The aim is to find the biaxial strain in the (001) plane at which the volume per atom of SrRuO3 (I4/mcm) reaches 11.86 Å³, within 0.02 Å³. Calculations with PBEsol in the unnamed plane-wave code are used to answer this. Calculations are available only at the settings -0.8, 0, +0.8 and +1.6 %.

A first calculation at -0.8 % gives a value of 11.77 Å³.

At this stage the value was too low. It is known that stretching a crystal usually gives it more volume. The search therefore turned to +0.8 %, and the result was 11.99 Å³.

A straight line through the last two runs reaches the target at about -0.15 %. The nearest available setting is 0 %, which gives 11.87 Å³.

Since this value is within the tolerance of the target value, no further runs are needed.

All of the runs described so far are collected in the following table in the order in which they were made.

| strain (%) | volume per atom (Å³) |
|---|---|
| -0.8 | 11.77 |
| 0.8 | 11.99 |
| 0 | 11.87 |